This entry seeks, among 10 crystals of space group P3m1 that contain nitrogen, one with a maximum zone-centre phonon frequency without LO shift of 640 cm⁻¹, within 8 cm⁻¹. The maximum zone-centre phonon frequency without LO shift is calculated for one candidate at a time with PBEsol in the unnamed plane-wave code.

Known values of mean atomic mass for all candidates are listed below.

| candidate | mean atomic mass (u) |
|---|---|
| AlSb3PN3 | 58.2 |
| Al5InSbN5 | 36.8 |
| ScB2N3 | 18.1 |
| TiV2MoN4 | 37.7 |
| Hf2VCN2 | 74.7 |
| Al5GaP3N3 | 28.3 |
| RuW3N4 | 88.6 |
| In6PN5 | 65.8 |
| AlWN2 | 59.7 |
| AlGa2In3N6 | 49.6 |

For crystals of space group P3m1 that contain nitrogen, earlier results show that the maximum zone-centre phonon frequency without LO shift is mostly lower where the mean atomic mass is higher. This rule guides which candidate comes next.

The first candidate is TiV2MoN4, with a maximum zone-centre phonon frequency without LO shift of 655 cm⁻¹. Too high a value calls for a higher mean atomic mass. The candidate AlSb3PN3, with 58.2 u, is calculated next and gives 637 cm⁻¹. Here the crystal that was looked for is found, and no further candidates are needed.